Among 8 crystals of three elements, one with an effective electron mass of 0.389 mₑ within 0.010 mₑ is sought. Candidates are calculated one after another using WC in PySCF. All structures had been relaxed with r2SCAN prior to the calculations reported here. The table below lists the minimum direct gap of each candidate, taken from earlier calculations.

```
candidate	structure	minimum direct gap (eV)
Al3SbAs2	P3m1	0.339
HfGeO3	cubic perovskite	1.861
SrHfO3	cubic perovskite	4.104
B2PN	P3m1	1.030
GaAlP2	P3m1	1.729
K2Bi4S7	C2/c	1.484
CsZnCl3	cubic perovskite	1.437
ZnHgS2	P6_3mc	0.305
```

Earlier calculations on crystals of three elements indicate that minimum direct gap and effective electron mass mostly rise together: a larger minimum direct gap usually accompanies a larger effective electron mass. The candidates are chosen accordingly.

The search begins with K2Bi4S7, whose effective electron mass comes out as 0.957 mₑ. Since the result is too high, Al3SbAs2 is chosen next for its smaller minimum direct gap (0.339 eV). Its calculation yields 0.188 mₑ. As the result falls short of the target, the next candidate has a larger minimum direct gap. This is B2PN, at 1.030 eV, which gives 0.396 mₑ. This crystal thus meets the target of 0.389 mₑ within the tolerance and ends the search after three runs.